For Ga5InTe6 (single layer), the biaxial strain in its plane is sought at which its effective hole mass comes to 0.961 mₑ, within 0.030 mₑ, by means of LDA calculations performed with GPAW 26.7.0. Structural relaxation had been performed earlier with r2SCAN, and the resulting crystal structures were used as they were. Calculations are available only at -2.4, -1.2, 0, +1.2 and +2.4 %, so the answer can be given only in terms of these settings.

At 0 %, the initial run produces 0.370 mₑ. Since the result is too low and the direction of change is not yet known, a second run is carried out at -1.2 %, which yields 0.364 mₑ. The last step went the wrong way, so the next run is made on the other side, at +2.4 %, giving 0.956 mₑ. This falls within the tolerance around the target of 0.961 mₑ, so the search closes after three runs.